A crystal with a wanted Debye temperature among crystals of space group Cm

We are given 13 crystals of space group Cm and need one with a Debye temperature of 604 K, to within 20 K. Candidates are calculated one by one using MACE-MPA-0 in MACE.

Before starting, we collect the mean nearest-neighbour distance of each candidate from earlier calculations in a table.

\begin{tabular}{lr}
\hline
candidate & mean nearest-neighbour distance (Å) \\
\hline
SiGe4Sn3C2 & 2.2357 \\
GaBi2SbTe6 & 2.9136 \\
TaNbC2 & 2.2591 \\
Mg2ZnCdCu2O6 & 2.0025 \\
Si6GeSn2C3 & 2.0666 \\
TaNb3VN5 & 2.1688 \\
KZrTiBiO6 & 2.0318 \\
NiPtRu2 & 2.6099 \\
AlGa5In2As8 & 2.5021 \\
Al4PN3 & 1.9725 \\
Ga5As4P & 2.4441 \\
Co3RuSi2Ge2 & 2.3729 \\
Mg3Cd3Se4S2 & 2.5537 \\
\hline
\end{tabular}

Earlier results for crystals of space group Cm show that those with a larger mean nearest-neighbour distance mostly have a lower Debye temperature. This guides the choice of the next candidate. For Al4PN3, the first candidate, the result is 698 K. Too high, then. Next is TaNb3VN5, whose mean nearest-neighbour distance of 2.1688 Å is larger, and it yields 614 K. With this crystal the search ends after two runs.